**Search for the strain along [110] under uniaxial stress that gives CuPd (CsCl type) a target transverse strain**

The question is at which strain along [110] under uniaxial stress the transverse strain of CuPd (CsCl type) reaches -0.339 %, within 0.080 %. Calculations with MACE-MPA-0 in MACE answer it. Calculations can be performed at -2, -1, +1 and +2 % and at no other setting.

Run 1: -1 %. Result: 0.413 %. Status: the value is too high. Known relation: a crystal that is stretched in one direction usually shrinks across it. Next setting: +1 %. Result: -0.363 %. The tolerance is met. The search concludes with two runs in total. The exact target of -0.339 % corresponds to about +0.94 %. This follows from interpolation between runs.